Our goal was a volume per atom of 28.02 Å³, within 0.04 Å³, for Hg5Se2S3 (R3m). The question was which biaxial strain in the (0001) plane gave this, and we found out by calculation with MACE-MPA-0+D3(BJ) in MACE 0.3.16. We restricted ourselves to -1, 0, +1 and +2 %, because no calculations could be carried out at any other setting.

We started at 0 % and got 27.47 Å³. At this point the value was too low. We knew that stretching a crystal usually gives it more volume, so we chose +2 % as the next setting, on the side that this pointed to. It gave 28.04 Å³. Since this was close enough to the target of 28.02 Å³, no further runs were needed.